The task: among 11 crystals of space group P2_1/m, find one with a transverse speed of sound of 2.65 km/s, give or take 0.10 km/s. Each candidate is calculated separately with MACE-MPA-0, using MACE 0.3.16. Here is the volume per atom of each candidate, taken from earlier calculations.

```
candidate    volume per atom (Å³)
VCo2NiSi2                  11.501
Y2O3                       14.085
BeAl2O4                    10.644
Nb2Cr2CN                   11.535
TiTaNb2Re4                 16.012
Co5AgPd                    12.761
CdPb3Te2Se2                31.094
YCdBrO2                    21.823
NiPdSi2                    13.390
PdPtSi2                    14.977
Co2NiPd                    12.246
```

Among crystals of space group P2_1/m, a larger volume per atom has mostly gone with a lower transverse speed of sound in earlier results, which tells us where to look. As a first try we take YCdBrO2. The calculated transverse speed of sound is 1.84 km/s. This is too low, so a crystal with a smaller volume per atom is chosen next: PdPtSi2, with a volume per atom of 14.977 Å³. It gives 2.57 km/s. The result is close enough, so the search can stop here with this crystal.